The task is to identify which of 12 crystals that contain gallium has a formation energy of -0.7257 eV/atom within 0.0300 eV/atom. Candidates are calculated one after another with PBEsol, using VASP.

Values of mean nearest-neighbour distance from earlier calculations are given below for all candidates.

| candidate | structure | mean nearest-neighbour distance (Å) |
|---|---|---|
| VGaS2 | R-3m | 2.40 |
| Li3MgGa4 | P-4m2 | 2.74 |
| AlGa5PN5 | Cm | 1.97 |
| YGa3N4 | Pmmm | 2.14 |
| Sc2Al2GaSb5 | Imm2 | 2.69 |
| Ga3As2N5 | I-4m2 | 2.00 |
| Ga2SbAsP2 | Imm2 | 2.44 |
| YAlGa2N4 | I-4m2 | 2.03 |
| GaIn5As3P3 | Cm | 2.52 |
| Ga5SbAs2P2 | I-4m2 | 2.43 |
| Ga2CdSe4 | P1 | 2.44 |
| Al5Ga3N8 | Cm | 1.90 |

Earlier results for crystals that contain gallium show that those with a larger mean nearest-neighbour distance mostly have a higher formation energy. This was used to guide the choice of candidates.

1. A first calculation is performed for Ga2SbAsP2 and yields a formation energy of -0.0618 eV/atom.
2. Since the value is too high, the search moves to a smaller mean nearest-neighbour distance. For Al5Ga3N8, with 1.90 Å, -1.1802 eV/atom is obtained.
3. The straight line through the latest two results reaches the target near a mean nearest-neighbour distance of 2.12 Å. YGa3N4, whose mean nearest-neighbour distance of 2.14 Å is the closest of the remaining candidates, is calculated next and gives -0.4889 eV/atom.
4. From a linear estimate, a mean nearest-neighbour distance of about 2.06 Å is expected to give the target. The calculation is therefore performed for YAlGa2N4 (2.03 Å), the closest remaining candidate, giving -0.7206 eV/atom.

This is within the tolerance of the target, -0.7257 eV/atom, and this crystal is therefore identified as the one sought. The search ended after four runs.